At which biaxial strain in the (001) plane does the volume per atom of V2Cd2O7 (C2/m) reach 14.154 Å³, within 0.020 Å³? Calculations with PBE in GPAW answer this. The choice of setting is limited to -3.6, -2.4, -1.2 and 0 %.

The calculation at 0 % comes first. It gives 14.614 Å³.

At this point the value is too high. The next setting follows from a known fact: stretching a crystal usually gives it more volume. So we take -2.4 %. This gives 14.310 Å³.

A linear estimate from the last two runs gives about -3.6 %. The closest setting we can use is -3.6 %. The result is 14.156 Å³.

This is within the tolerance. The search ends.